At which thickness of a film with (001) faces does Ni2Mo (Immm) reach a density of states near the Fermi level of 2.126 states/eV per atom, to within 0.060 states/eV per atom? This is settled by PBEsol calculations run in GPAW. Runs can be done at 3.8, 7.6, 11.4 and 15.2 Å only.

First run at 11.4 Å: 1.046 states/eV per atom. The value lies below the target. Since one run cannot tell which direction helps, a second is made at 7.6 Å, with 1.194 states/eV per atom.

Not far enough yet. Continuing to 3.8 Å yields 2.159 states/eV per atom. That is within tolerance, so the search stops here.